This search targets a volume per atom of 12.00 Å³ (within 0.01 Å³) for CoIrSi2 (P2_1) by varying the strain along [001] under uniaxial stress. All runs use PET-OMAD-S in UPET. The settings available to me were -1.2, 0, +1.2 and +2.4 %, and I have no results in between.

A first calculation at 0 % results in 11.97 Å³.

At this point my result was too low. It is known that stretching a crystal usually gives it more volume, so the next setting I chose was +1.2 %, and it yielded 12.00 Å³. This is close enough to 12.00 Å³ to meet the tolerance, and I stopped there.